**Finding the biaxial strain in the (0001) plane that gives Sc2AlInO6 (R3) the wanted minimum direct gap**

For Sc2AlInO6 (R3), we search for the biaxial strain in the (0001) plane that gives a minimum direct gap of 3.7 eV, within 0.1 eV. Each run uses BLYP in Quantum ESPRESSO. A relaxation with r2SCAN provides the crystal structures for these calculations. Only -2, -1, 0, +1 and +2 % are available as settings for the runs.

Starting at −1 %, we obtain 4.2 eV. The value is too high. With only one run we cannot tell the direction, so a second run at −2 % follows and gives 4.3 eV. Since that step goes the wrong way, we try 0 %, on the other side, which gives 4.1 eV.

Since the last step helps but is too small, we go on to +1 % and obtain 4.0 eV. The last step goes the right way but not far enough, so we continue to +2 %. It gives 3.7 eV. The result falls within the tolerance, and we stop after five runs.

For reference, the next table shows each run from this page in the order in which it was made.

| strain (%) | minimum direct gap (eV) |
|---|---|
| −1 | 4.2 |
| −2 | 4.3 |
| 0 | 4.1 |
| 1 | 4.0 |
| 2 | 3.7 |